# The number of layers at which SnSeS (P3m1) attains a chosen band gap

We ask at which number of layers the band gap of SnSeS (P3m1) reaches 0.80 eV, within 0.03 eV, and answer this with PBE+D3(BJ) calculations in GPAW. Runs are available at 1, 2, 3 and 5 layers and at no other settings.

Beginning at 5 layers, we find 0.26 eV.

Because the first run was already at a limit of the range and came out too low, the remaining choices all fall on one side. 2 layers was next in line and produced 0.81 eV.

The result falls within the tolerance, so this setting is the one we keep.